The task is to find the biaxial strain in the (010) plane that brings the density of TiW2MoSe8 (Pmm2) to 7.594 g/cm³ within 0.020 g/cm³. To this end, calculations were performed with r2SCAN+D3(BJ) in VASP 6.6.1. Runs are possible at -1, 0, +1 and +2 % and at no other settings.

The initial run was made at +1 % and produced 7.491 g/cm³. Because stretching a crystal usually lowers its density, a value that is too low indicates which side of the range to pursue. The run at 0 % was chosen on that basis and yields 7.607 g/cm³. The tolerance is met, and the search is accordingly closed.